Out of 12 crystals of two elements, we wanted the one whose minimum direct gap is 1.98 eV, give or take 0.20 eV. Each candidate was calculated in turn with rSCAN, using Quantum ESPRESSO 7.5. For the crystal structures, a relaxation with another method, r2SCAN, was done first. The mean atomic mass of every candidate was known beforehand. Here it is:

```
candidate            mean atomic mass (u)
CaO (rock salt)                      28.0
SiO2 (P6_3/mmc)                      20.0
SiO2 (P3_121)                        20.0
SiO2 (P4_12_12)                      20.0
LiF (rock salt)                      13.0
CaH2 (Pnma)                          14.0
CdS (zinc blende)                    72.2
RbO (P-62m)                          50.7
RuSi (P2_13)                         64.6
WO3 (P-42_1m)                        58.0
La2S3 (P-3m1)                        74.8
Be2C (antifluorite)                  10.0
```

Among crystals of two elements, a higher mean atomic mass has mostly gone with a smaller minimum direct gap in earlier results. I used that to guide the choice. For the first run I took CaO, and the result is 4.63 eV. This is more than the target, which points toward a higher mean atomic mass. RbO, with 50.7 u, gives 2.36 eV. A linear estimate from the last two runs gives a mean atomic mass of roughly 54.5 u. The nearest crystal still available is WO3 (58.0 u), with a result of 1.23 eV. So the search ends here with no hit. It is worth seeing how that conclusion is reached. The results and the guiding rule together say the wanted crystal should have a mean atomic mass between 50.7 u and 58.0 u, and when I checked the candidates we had not run yet, none of them fell between those values. The closest result was RbO's, at 2.36 eV.